This section determines the biaxial strain in the (001) plane for which the strain normal to the plane of BaSrTi2O6 (P4/mmm) is 2.32 % within 0.20 %. All runs use rigid-ion Morse in LAMMPS. Runs are available at -2, -1, +1 and +2 % and at no intermediate or further settings.

Starting at −1 %, the calculated value is 1.12 %.

The result so far is too low. Since a crystal that is stretched in a plane usually gets thinner across it, the next run used −2 %, which gave 2.31 %.

This is within the tolerance, so the search ends after two runs.